Goal: the pressure that brings the minimum direct gap of ScAl3N4 (Pm-3m) to 2.015 eV, within 0.004 eV. Each run is a calculation with PW91 in VASP 6.6.1. The calculations can be set up at 0, 4, 8 and 12 GPa, and at no other settings.

At 0 GPa the result is 2.104 eV. The value from the first run, taken at an end of the range, was too high. The settings left to try all lie on the same side of it. Of these, 4 GPa is next, with a result of 2.076 eV. The straight line through the two latest points crosses the target at roughly 12.7 GPa. At 12 GPa, the nearest setting, the value is 2.018 eV. With this result inside the tolerance, the search is complete after three runs.